For Mg3HgO4 (Cmmm), the question is which biaxial strain in the (100) plane gives a minimum optical phonon frequency of 93.1 cm⁻¹, with a tolerance of 0.7 cm⁻¹. The runs use PBE in VASP. Calculations are available only at -2.25, -1.5, -0.75 and 0 %.

At -1.5 %, the first calculation gives 87.3 cm⁻¹. As the value falls short of the target and the direction is not yet known, the next run is at 0 %. It gives 94.7 cm⁻¹. The runs at -1.5 % and 0 % lie on either side of the target, so -0.75 %, between them, is tried. It gives 91.0 cm⁻¹. The settings -0.75 % and 0 % are neighbours, and the target of 93.1 cm⁻¹ lies between their results, yet neither result falls within the tolerance. The closer of the two is 0 %, with 94.7 cm⁻¹. A straight line between the two results would reach the target at about -0.32 %.